## Finding the pressure that gives Al2GaInN4 (P-6m2) a chosen mean nearest-neighbour distance

Here the pressure serves as the setting to be tuned. The goal is a mean nearest-neighbour distance of 1.9824 Å for Al2GaInN4 (P-6m2), within 0.0010 Å, as calculated with PBE+D3(BJ)-ATM in the unnamed plane-wave code. Runs could be carried out at 0, 2, 4, 6 and 8 GPa and at no other setting.

The search begins at 8 GPa, which gives 1.9779 Å. The value obtained so far was too low. It is known that pressure usually brings the atoms closer together. The next run therefore used 4 GPa, on the side this points to. It gave 1.9879 Å.

A straight line through the last two runs reaches the target at about 6.2 GPa. The nearest available setting is 6 GPa, which gives 1.9829 Å. The result meets the target of 1.9824 Å within the tolerance. No further run is needed, and the search ends after three runs.

All runs are collected in the following table. They appear in the order in which they were carried out.

| pressure (GPa) | mean nearest-neighbour distance (Å) |
|---|---|
| 8 | 1.9779 |
| 4 | 1.9879 |
| 6 | 1.9829 |